## The elastic constant C12 of crystals that contain cadmium and the search for a given value

Using MACE-MPA-0 in MACE, I calculated the elastic constant C12 for one candidate at a time, to find which of 14 crystals that contain cadmium reaches 63 GPa within 2 GPa. The table below lists the mean nearest-neighbour distance of each candidate, as known from earlier calculations.

```
candidate    structure  mean nearest-neighbour distance (Å)
Sc2CdSi2O8       P-3c1                               1.7446
Cd2TeSe           P3m1                               2.7504
AlInCdO4           R3m                               2.0172
Li2CdSiTe4         I-4                               2.6466
Mg2ZnCdO4        P-4m2                               2.0251
Mg2Cd2SeS3        P3m1                               2.5305
Cd4HgSe2S3         R3m                               2.6089
CaGa2CdPd       P4/nmm                               2.7330
Mg6CdTe5Se2        R3m                               2.7294
PrMgCd2        Heusler                               3.1914
HgCdTe2         P4/mmm                               3.0823
Cd2Bi2O7         Fd-3m                               2.1814
Cd3Hg3SeS5        P3m1                               2.5946
Li6CdCl8         Fm-3m                               2.6163
```

The search was guided by a trend seen in earlier results for crystals that contain cadmium, namely that a larger mean nearest-neighbour distance mostly comes with a lower elastic constant C12.

The first candidate was Cd4HgSe2S3, for which the elastic constant C12 came out as 36 GPa. As the value was too low, I moved to Cd2Bi2O7, whose mean nearest-neighbour distance of 2.1814 Å is smaller. It gave 64 GPa. This is the crystal sought. The search took two runs in total.